Which of 8 films that contain cobalt has a net spin moment per atom of 1.2 μB, within 0.1 μB? We calculate the net spin moment per atom for one candidate at a time, with r2SCAN in the unnamed code. The atom positions and cell shapes come from an earlier relaxation with PBE.

Earlier calculations give the density of states near the Fermi level of each candidate. The table lists them.

| candidate | crystal structure | film | DOS within 0.2 eV of the Fermi level (states/eV per atom) |
|---|---|---|---|
| ScTaFeCo(110) | P4mm | 4.3 Å | 0.797 |
| Fe3CoB2(110) | Fmm2 | 5.4 Å | 0.564 |
| FeCoPd2(110) | Pmmm | 4.4 Å | 0.527 |
| Al6Co2Cu4Pt3(001) | – | 13 Å, Co at the surface | 0.339 |
| Fe2CoNi(100) | Imm2 | 3.7 Å | 0.670 |
| FeCo3B2(110) | Fmm2 | 3.6 Å | 0.412 |
| Zr2VCoH6(010) | Amm2 | 3.6 Å | 0.365 |
| MnFe6Co(010) | – | 8 Å, Mn at the surface | 0.761 |

Earlier results give a useful hint, at least for films that contain cobalt. The densities of states near the Fermi level and net spin moments per atom mostly move together. So a candidate with a higher density of states near the Fermi level likely has a larger net spin moment per atom.

First up is Fe3CoB2(110), with a net spin moment per atom of 1.5 μB. Too high. FeCoPd2(110) has a lower density of states near the Fermi level, namely 0.527 states/eV per atom, so it comes next. It gives 1.5 μB. To bring the value down, we need a lower density of states near the Fermi level. FeCo3B2(110) has 0.412 states/eV per atom and gives 1.2 μB. The search ends with FeCo3B2(110). Its value of 1.2 μB matches the target of 1.2 μB.